In this part we want to find the shear strain between [0001] and [1-100] at which the mean nearest-neighbour distance of Zr2Ti3N5 (R-3m) reaches 2.094 Å, within 0.002 Å. To answer this we ran calculations with LDA in Quantum ESPRESSO. The runs were limited to 0, +1.5, +3 and +4.5 %, so no other settings were available to us.

We started at 0 % and got 2.140 Å. The value from the first run, at the extreme setting, was too high. With only one direction left to go, we moved on to +1.5 %. This run gave 2.124 Å. From a straight line through the last two runs we expect the target at about +4.3 %. The nearest setting is +4.5 %, giving 2.093 Å. We stopped here, since this result is within the tolerance. In total the search took three runs.